## Screening crystals of three elements for a target Debye temperature

Which of 16 crystals of three elements has a Debye temperature of 388.59 K, within 20.00 K? We calculate the Debye temperature one candidate at a time with r2SCAN in the unnamed plane-wave code. The mean atomic mass is already known for every candidate and is listed in the table below.

```
candidate,structure,mean atomic mass (u)
VWSi4,Cmmm,57.85
PtTeS,F-43m,118.25
ZrTaAl2,P4/mmm,81.53
Ga2CdO4,I-4,45.12
TaMoN2,Pmm2,76.23
Pb4TeSe3,R3m,149.16
Al2CdTe4,P-42m,96.68
Ga6SbAs5,P3m1,76.23
TaAlO4,I4_1/amd,45.32
Sc2AlN3,Immm,26.49
HfNbSi2,R-3m,81.89
PdPt3Se8,R-3,110.29
Ir3RuO8,Immm,67.14
NiAgSn2,P-3m1,101.00
V6CoRh,Pm-3,58.44
HfTa3C4,Pm-3m,96.17
```

For crystals of three elements, earlier results indicate that the Debye temperature is mostly lower where the mean atomic mass is higher, and the search made use of this.

1. We begin with PdPt3Se8, which gives 222.45 K.
2. The value falls short of the target, so the next candidate has a lower mean atomic mass. This is HfNbSi2, with 81.89 u, and it gives 361.52 K.
3. To raise the result, we choose a crystal with a lower mean atomic mass, TaMoN2 at 76.23 u, which gives 613.41 K.
4. To bring the result down, we choose a crystal with a higher mean atomic mass, ZrTaAl2 at 81.53 u, which gives 386.37 K.

This is the crystal that was sought, and the search ends here.